## Screening of crystals of space group P3m1 for a chosen formation energy

This search looks through 11 crystals of space group P3m1 for a formation energy of -1.5934 eV/atom, within 0.0300 eV/atom. I ran PBEsol calculations in VASP 6.6.1 for one candidate after another.

I list the candidates with their mean atomic mass, which was available before the search.

```
candidate     mean atomic mass (u)
Zn6BeHgS8                       54
LiVSO                           26
ZnBe3Se2S2                      39
AgHgI2                         141
AlCuIr                          94
CuAuBiSb                       148
Zn2CdHgSe2S2                    83
Ga4InBN6                        41
SiGePb                         103
TiSnSe                          82
CoNiIrSi6                       53
```

I guide the choice by a trend seen in earlier results for crystals of space group P3m1: those with a higher mean atomic mass mostly have a higher formation energy.

My first calculation was for TiSnSe. It gave -0.6074 eV/atom. Since the value exceeds the target, I took LiVSO, whose mean atomic mass is lower at 26 u. The result was -1.5997 eV/atom. This is the crystal the search was meant to find, and no further candidates need checking.